**Biaxial strain in the (10-10) plane and the strain normal to the plane of Mg3As2 (P-3m1)**

This part of the data set records a search for the biaxial strain in the (10-10) plane that brings the strain normal to the plane of Mg3As2 (P-3m1) to −1.11 %, to within 0.20 %, using calculations with revTPSS in VASP. The settings available for runs are -2, -1, +1 and +2 %, and each run uses exactly one of them.

The initial run is made at +2 % and gives −1.60 %.

The value so far was too low, and since a crystal that is stretched in a plane usually gets thinner across it, the search moved to +1 %, which gave −0.84 %. No setting met the tolerance. +1 % and +2 % are neighbouring settings whose results lie on either side of the target of −1.11 %, but neither comes close enough. The closer of the two is +1 %, with −0.84 %, and a straight line between the two results reaches the target at about +1.4 %.